We search 12 crystals that contain barium for a bulk modulus of 62.79 GPa within 6.00 GPa. The bulk modulus of each candidate is calculated separately with LDA in GPAW 26.7.0. The volume per atom of each candidate is known from earlier calculations. The values are listed below.

| candidate | structure | volume per atom (Å³) |
|---|---|---|
| BaSrTiSnO6 | F-43m | 12.570 |
| BaIn3 | Cu3Au type | 28.363 |
| BaSrZrSnO6 | F-43m | 13.554 |
| Ba2ZrPbO6 | P4/mmm | 14.605 |
| Ba2TaAsO6 | Fm-3m | 13.738 |
| BaAgAs | P-6m2 | 26.110 |
| BaTiO3 | R3m | 12.391 |
| BaMg2Bi2 | P-3m1 | 32.306 |
| Ba2ZrTiO6 | Fm-3m | 13.182 |
| Ba2PI | R-3m | 37.686 |
| BaSnO3 | cubic perovskite | 13.583 |
| Ba2AgAuBi2 | P-6m2 | 30.812 |

Earlier results for crystals that contain barium show that those with a larger volume per atom mostly have a lower bulk modulus. This guides the choice among the candidates.

The search starts with BaSnO3, which gives 166.54 GPa. Too high a result calls for a larger volume per atom. The candidate BaIn3, at 28.363 Å³, gives 41.36 GPa. From a straight line through the last two results, the target lies at a volume per atom of about 25.833 Å³. The next candidate is BaAgAs, with 26.110 Å³. Its result is 58.67 GPa. The crystal therefore meets the target. No further candidates were examined.